# Solving for share of Al replaced by Fe at a prescribed lattice parameter a of LaAlO3 (cubic perovskite)

Task: find the share of Al replaced by Fe at which LaAlO3 (cubic perovskite) has a lattice parameter a of 3.8560 Å (tolerance 0.0030 Å). Method: PBE, in VASP. Restriction: the setting is limited to 0, 25, 50, 75 and 100 %.

Starting at 100 %: 3.8688 Å. Since the first run already sat at an end of the range and came out too high, every remaining candidate lies on one side of it. Next: 50 %. Result: 3.8204 Å. The results at 50 % and 100 % lie on either side of the target. At 75 %, between the two: 3.8577 Å. This is close enough to the target, and the search ends here after three runs. Exact value 3.8560 Å: at about 73.9 %, by interpolation between runs.